## Which of the sheets that contain tellurium reaches the wanted minimum direct gap

Among 14 sheets that contain tellurium, the one with a minimum direct gap of 1.13 eV, within 0.02 eV, was sought by calculating one candidate after another with PW91 in GPAW. For each candidate, the mean nearest-neighbour distance is already known from previous calculations and is shown below.

| candidate | mean nearest-neighbour distance (Å) |
|---|---|
| ScInTeSe2 | 2.7751 |
| HfTeSe | 2.7702 |
| ScBiTeSe2 | 2.8531 |
| ZrTeSe | 2.7811 |
| WTeSe | 2.6175 |
| Mo2Te3S | 2.5728 |
| Sc2GeTe2Se2 | 2.7255 |
| WTe2 | 2.7366 |
| TiTeSe | 2.6467 |
| W2Te3S | 2.5772 |
| PtTe2 | 2.7025 |
| ScSbTeSe2 | 2.8230 |
| ScAsTeSe2 | 2.7498 |
| W3MoTe8 | 2.7344 |

The choice of candidates was guided by a trend seen earlier for sheets that contain tellurium: where the mean nearest-neighbour distance is larger, the minimum direct gap is mostly smaller.

The search begins with W3MoTe8, which gives a minimum direct gap of 1.05 eV. Being too low, the result leads to PtTe2, a candidate with a smaller mean nearest-neighbour distance of 2.7025 Å. Its calculation gives 1.02 eV. With PtTe2, the value moves away from the target rather than toward it, so the mean nearest-neighbour distance cannot be the whole story. The search therefore continues. Since the result lies below the target, the next candidate has a smaller mean nearest-neighbour distance. It is TiTeSe, at 2.6467 Å, and it gives 0.58 eV. Contrary to the rule of thumb, TiTeSe takes the value further from the target, which shows that the mean nearest-neighbour distance does not decide everything, and the search continues. Since the result lies below the target, the next candidate has a smaller mean nearest-neighbour distance. It is Mo2Te3S, at 2.5728 Å, and it gives 1.12 eV. This crystal meets the target within the tolerance and ends the search.